The aim is the biaxial strain in the (0001) plane that brings the mean nearest-neighbour distance of MoSeS (R3m) to 2.4532 Å within 0.0010 Å. The calculations use PET-OMat-S+D3(BJ) in UPET. Calculations are available only at -1.5, -0.75, 0, +0.75 and +1.5 %.

A first run at 0 % returns 2.4418 Å.
It is known that stretching a crystal usually moves its atoms apart. As the result was too low, the search moved to +0.75 % and obtained 2.4469 Å.
Drawing a straight line through the last two results gives about +1.68 % for the target. At +1.5 %, the nearest setting available, the result is 2.4525 Å.
This value falls within the tolerance, and no further runs are needed.